Tuning the volume per atom of HfSeS (R3m): a search over strain along [1-100] under uniaxial stress

To find the strain along [1-100] under uniaxial stress giving HfSeS (R3m) a volume per atom of 22.338 Å³ (tolerance 0.030 Å³), a series of PET-OMat-S+D3(BJ) calculations was carried out in UPET 0.3.1. Results can only be obtained for -2.4, -1.2, 0, +1.2 and +2.4 %.

The search begins at +1.2 %, which gives 22.738 Å³.

At this stage the result is too high. It is known that stretching a crystal usually gives it more volume, so the search moved to -1.2 %, which gave 22.457 Å³.

A linear estimate from the last two runs puts the target at roughly -2.2 %. The closest setting available is -2.4 %, and it gives 22.355 Å³.

The result is within the tolerance, and no further runs are needed.

Below is the full set of runs, listed in the order performed.

\begin{tabular}{lr}
\hline
strain (\%) & volume per atom (Å³) \\
\hline
1.2 & 22.738 \\
-1.2 & 22.457 \\
-2.4 & 22.355 \\
\hline
\end{tabular}